## Finding the pressure at which TiTaNb2N4 (P4/mmm) reaches a given volume per atom

At what pressure does the volume per atom of TiTaNb2N4 (P4/mmm) reach 10.04 Å³, within 0.01 Å³? To be settled by PBEsol calculations in GPAW 26.7.0. Calculations are limited to the settings 0, 1.5, 3, 4.5 and 6 GPa.

First run at 0 GPa: 10.21 Å³. The result is too high, and pressure lowers the volume per atom. Moved to 3 GPa accordingly, which gives 10.12 Å³. The last two runs, joined by a straight line, meet the target at roughly 5.7 GPa. Using 6 GPa, the nearest available, gives 10.04 Å³. That meets the target of 10.04 Å³ within tolerance. No further runs needed.